Target: a density of 15.41 g/cm³ for CuPt (R-3m), within 0.02 g/cm³. Variable: strain along [0001] under uniaxial stress. Method: PBE in GPAW 26.7.0. Runs are available only at -2, -1, 0, +1 and +2 %.

The search begins at 0 %, with a result of 15.29 g/cm³. Current result: too low. Because stretching a crystal usually lowers its density, the search moves to -1 %. Result: 15.36 g/cm³.

A straight line through the last two runs reaches the target at about -1.7 %. The nearest available setting, -2 %, gives 15.44 g/cm³. The search stops with no accepted setting. The results for -2 % and -1 %, which are neighbouring settings, enclose the target of 15.41 g/cm³, but both miss the tolerance. -2 % gives the nearest value, 15.44 g/cm³. A linear estimate places the target near -1.6 %.